### The longitudinal speed of sound of Cu2HgSiS4 (I-42m) as a function of share of S replaced by Se

The aim is to determine at which share of S replaced by Se the longitudinal speed of sound of Cu2HgSiS4 (I-42m) reaches 4.8 km/s, within 0.1 km/s. This is addressed with calculations at the PBEsol level in the unnamed plane-wave code. Calculations are available only at 0, 25, 50, 75 and 100 %.

Initially, a run is made at 100 %. It returns 4.0 km/s. A value that is too low at the very edge of the range leaves only one direction open. Accordingly, 75 % is tried next, with a result of 4.2 km/s. The last two results, joined by a straight line, point to about 0 %. The nearest available setting is used, at 0 %, and gives 4.8 km/s. The result meets the target of 4.8 km/s within the tolerance, so the search stops after three runs.